At which uniaxial strain along z does the pressure of GaCuSe2 (chalcopyrite) reach 2.24 GPa, within 0.09 GPa? We answer this with calculations using PBEsol in the unnamed code. Runs are available at -3, -2.25, -1.5 and -0.75 % and at no other settings.

To begin, we try -0.75 %. The result is 0.54 GPa. A value that is too low can be corrected with some basic physics: stretching a crystal lowers the pressure in it. So we move to -2.25 %. This gives 1.68 GPa.

The straight line through our last two points crosses the target near -2.99 %. Running at -3 %, the closest setting, gives 2.29 GPa. We are now close enough to the target of 2.24 GPa, and the search is complete after three runs.